The aim was to identify, among 9 films that contain tin, a crystal whose surface energy is 0.570 J/m² to within 0.030 J/m², with each candidate calculated in turn by PBE in VASP.

Earlier calculations provide the mean nearest-neighbour distance for every candidate, as summarized below.

| candidate | crystal structure | film | mean nearest-neighbour distance (Å) |
|---|---|---|---|
| SnSiO4(100) | P-42_1m | 6.8 Å | 1.76 |
| SnPb4Te4Se(100) | Imm2 | 4.6 Å | 2.98 |
| Cs2SnI4Br2(101) | I4/mmm | 20.5 Å | 3.05 |
| Ni3Ag2Sn2(001) | C2/m | 10.2 Å | 2.55 |
| Sn2Pb3SeS4(11-20) | R3m | 8.5 Å | 2.71 |
| CuAuSn2(001) | Pnnm | 4.4 Å | 2.68 |
| CuAuSn(001) | I4/mmm | 19.4 Å | 2.74 |
| GeSn(11-20) | NiAs type | 4.1 Å | 2.91 |
| In3Sn2(110) | C2/m | 13.8 Å | 3.08 |

The choice among the candidates is guided by earlier results for films that contain tin, in which a larger mean nearest-neighbour distance mostly came with a lower surface energy.

The search starts with Cs2SnI4Br2(101), which yields a surface energy of 0.040 J/m².

Since the result falls short of the target, we moved to a smaller mean nearest-neighbour distance and calculated Ni3Ag2Sn2(001) (2.55 Å), obtaining 0.988 J/m².

On a linear estimate, the target should be met at a mean nearest-neighbour distance near 2.77 Å. CuAuSn(001), with a mean nearest-neighbour distance of 2.74 Å, is the nearest of the remaining crystals and gives 0.647 J/m².

With the result above the target, we turned to GeSn(11-20), whose mean nearest-neighbour distance of 2.91 Å is larger, and found 0.370 J/m².

The search therefore concludes without finding a suitable crystal. According to the guiding rule and the values obtained so far, the mean nearest-neighbour distance of the wanted crystal should lie between 2.74 Å and 2.91 Å, but every untried candidate lies outside this window. The nearest value, 0.647 J/m², was found for CuAuSn(001).